Searching crystals that contain antimony for a given band gap

The question is which of 12 crystals that contain antimony has a band gap of 2.003 eV, within 0.080 eV. To answer it, the band gap is calculated with HSE03 in VASP 6.6.1, one candidate after the other. Before these calculations, all structures were relaxed with r2SCAN.

The table below lists the mean atomic mass of each candidate, which is already known.

| candidate | mean atomic mass (u) |
|---|---|
| ZnSnSb2 (I-42d) | 107 |
| In3SbAs2 (P3m1) | 103 |
| Al2GaInSbAsP2 (Cm) | 62 |
| Cd6Sb3As (R-3m) | 111 |
| MgSb2O6 (P4_2/mnm) | 40 |
| Ga4SbAs3 (Pmm2) | 78 |
| AlGa4Sb3N2 (R3m) | 70 |
| Ga2SbAs3 (P3m1) | 81 |
| BiSbO4 (Cmmm) | 66 |
| Ge2BiSbS5 (Cm) | 71 |
| Mg2Bi3SbO12 (Cmm2) | 55 |
| AgSbO3 (R-3c) | 56 |

Earlier results for crystals that contain antimony show that those with a higher mean atomic mass mostly have a smaller band gap. This guides the choice of candidates. The search begins with ZnSnSb2. Its band gap is 0.355 eV. To bring the value up, the search moves to a lower mean atomic mass. With 62 u, Al2GaInSbAsP2 is chosen, and it gives 0.581 eV. The result lies below the target. The next candidate therefore has a lower mean atomic mass: MgSb2O6, at 40 u, which gives 2.861 eV. Next comes Mg2Bi3SbO12, whose mean atomic mass of 55 u is closest to the linear estimate of 48 u. Its result is 1.071 eV. No match was found. The expected mean atomic mass lies between 40 u and 55 u, based on the results collected and on the rule that steered the search. None of the candidates not yet tried falls inside this interval. The one that came closest was MgSb2O6, with 2.861 eV.